## Finding the thickness of a film with (010) faces at which Cd3TeSeS (Imm2) reaches a target band gap

For Cd3TeSeS (Imm2), the thickness of a film with (010) faces is sought at which the band gap equals 1.61 eV to within 0.03 eV. The runs use PBE in Quantum ESPRESSO. Calculations can be done at 4.4, 6.6, 8.9 and 11.1 Å and at no other setting.

Starting at 11.1 Å, the result is 1.04 eV. A value that is too low at the outermost setting leaves a single direction open. The search therefore continues with 6.6 Å and obtains 1.21 eV. The last change went the right way without reaching the target. Continuing to 4.4 Å gives 1.61 eV. This agrees with 1.61 eV to within the tolerance, and the search is complete.